At what share of N replaced by O does the lattice parameter a of Si3N4 (I-43d) reach 6.4557 Å, to within 0.0020 Å? We answer this with PBEsol calculations in VASP 6.6.1. Calculations are available only at 0, 3.12, 6.25 and 12.5 %, so the answer has to be one of these settings.

At 12.5 %, the starting point, the result is 6.4886 Å. Too high at the outermost setting: the remaining candidates all lie on one side. Moving to 6.25 %, we obtain 6.4726 Å.

Still short of the target, we push on to 3.12 %, where the result is 6.4640 Å. A straight line through the last two runs reaches the target at about 0.1 %. The nearest available setting is 0 %, which gives 6.4567 Å. Since this is within the tolerance of the target value, the search is complete after four runs.